Finding the strain along [0001] under uniaxial stress that gives ThAl2 (P6/mmm) a chosen minimum optical phonon frequency

We want the minimum optical phonon frequency of ThAl2 (P6/mmm) to come to 142.9 cm⁻¹, give or take 0.4 cm⁻¹, by changing the strain along [0001] under uniaxial stress. Each run is a calculation with MACE-MPA-0 in MACE 0.3.16. Only the following settings are available for runs: -1.2, 0, +1.2 and +2.4 %.

A first calculation at -1.2 % yields 145.2 cm⁻¹. The result at the extreme setting exceeds the target, which leaves settings on a single side. Of these, +1.2 % is the next to run, and it returns 140.1 cm⁻¹. The linear estimate from the last two runs is about -0.1 %. The nearest setting we can use is 0 %, and it yields 142.6 cm⁻¹. This result is close enough to the target of 142.9 cm⁻¹, and we stop here after three runs.